We search among 12 crystals that contain lead for one whose mean nearest-neighbour distance equals 2.1942 Å to within 0.0400 Å. Each candidate is calculated in turn, using HSE06 in the unnamed plane-wave code.

The following table gives the known mean atomic mass of each candidate.

| candidate | structure | mean atomic mass (u) |
|---|---|---|
| Ti2Pb2O5 | P4/mmm | 65.57 |
| MgCdPb2N4 | I-4 | 75.89 |
| RhPb | NiAs type | 155.06 |
| Pb2Se3S | Fmm2 | 113.90 |
| PbSe | CsCl type | 143.09 |
| Nb6PbO16 | Amm2 | 44.37 |
| SiPbAs2 | I-42d | 96.28 |
| SnPb3Te4 | C2/m | 156.34 |
| Li2HgPbTe4 | I-42m | 116.51 |
| IrPb | NiAs type | 199.71 |
| ScTaPb2O6 | Fm-3m | 73.63 |
| FePb | P6/mmm | 131.52 |

Earlier results for crystals that contain lead show that those with a higher mean atomic mass mostly have a larger mean nearest-neighbour distance as well. This trend guides the choice of which candidate to try next. We start with RhPb, for which the calculation gives 2.7364 Å. Because the last value is too high, the next candidate should have a lower mean atomic mass. SiPbAs2, at 96.28 u, is chosen and yields 2.5214 Å. That result is too high, so a crystal with a lower mean atomic mass comes next: Ti2Pb2O5, whose mean atomic mass is 65.57 u. It gives 2.1277 Å. From the last two points, a straight line reaches the target at a mean atomic mass of about 70.76 u. We therefore calculate ScTaPb2O6, whose mean atomic mass of 73.63 u is closest, and obtain 2.1677 Å. This is within the tolerance around the target of 2.1942 Å, so the crystal sought has been found.